Target: mean nearest-neighbour distance of Al4CuRu (P4/nmm) equal to 2.5246 Å ± 0.0010 Å, varying the biaxial strain in the (001) plane. Method: PET-OMat-S, run in UPET. The set of permitted settings is restricted to -2, -1, 0, +1 and +2 %.

The first run, at 0 %, gives 2.5182 Å.

The setting +1 % is chosen next, since the value so far is too low and stretching a crystal usually moves its atoms apart. The calculation at +1 % gives 2.5242 Å.

The value at +1 %, 2.5242 Å, satisfies the target of 2.5246 Å.